Among 9 crystals that contain oxygen, I looked for one with a band gap of 1.481 eV to within 0.200 eV. The calculations were done with DD-PBE0 in VASP, one candidate at a time. The crystal structures were relaxed beforehand with a different method, HSE06.

For every candidate the mean atomic mass is already available, as shown in the following table.

| candidate | structure | mean atomic mass (u) |
|---|---|---|
| BaCa3Sb2O | I4mm | 73.9 |
| NbAlO4 | C2/m | 30.6 |
| PbTiO3 | P4mm | 60.6 |
| LaAlO3 | R-3c | 42.8 |
| Ba2HfTiO6 | P4/mmm | 59.7 |
| CaSi2O5 | C2/c | 22.0 |
| BaSrCa2Sb2O | Imm2 | 80.7 |
| ZnO | wurtzite | 40.7 |
| Zn4SiGeO8 | I-4 | 35.0 |

What helps here is that, for crystals that contain oxygen, earlier results show a higher mean atomic mass mostly going with a smaller band gap. I picked candidates on that basis.

The first candidate was ZnO, with a band gap of 2.935 eV.

The result lies above the target. The next candidate was PbTiO3, with a higher mean atomic mass of 60.6 u, and it gave 3.113 eV.

With PbTiO3, the result went the wrong way, which shows that the mean atomic mass doesn't decide everything. I continued the search. Since the result is above the target, I moved to a higher mean atomic mass and took BaCa3Sb2O (73.9 u), which gave 1.454 eV.

Since that is close enough to 1.481 eV, this crystal is the one the search was meant to find, and the search ends after three runs.